We need the share of O replaced by S that brings the volume per atom of CaO (rock salt) to 16.62 Å³, within 0.50 Å³. Runs are made with PBEsol in CP2K 2026.2. The run grid is fixed at 0, 25, 50, 75 and 100 %. Points between these settings cannot be run.

At 50 %, the first calculation gives 18.85 Å³. That is too high. One run does not show which way to go, so a second run is made at 25 %. It gives 16.47 Å³. That meets the target of 16.62 Å³ within the tolerance. No further runs are needed.